At which biaxial strain in the (001) plane does the density of TaAl6Cu2Mo2 (Cm) come to 6.62 g/cm³, within 0.01 g/cm³? This is determined below with PBE in VASP. The settings considered here are restricted to -1.6, -0.8, 0, +0.8 and +1.6 %.

At 0 %, a value of 6.64 g/cm³ is obtained.

It is known that stretching a crystal usually lowers its density. With the current value too high, the calculation was therefore repeated at +1.6 %, which yielded 6.54 g/cm³.

Since the target is bracketed by the runs at 0 % and +1.6 %, an intermediate setting, +0.8 %, is chosen. It yields 6.59 g/cm³.

The target of 6.62 g/cm³ lies between the results for the neighbouring settings 0 % and +0.8 %, but neither result falls within the tolerance. The closest is 0 %, with 6.64 g/cm³. Linear interpolation between the two results places the target at about +0.32 %.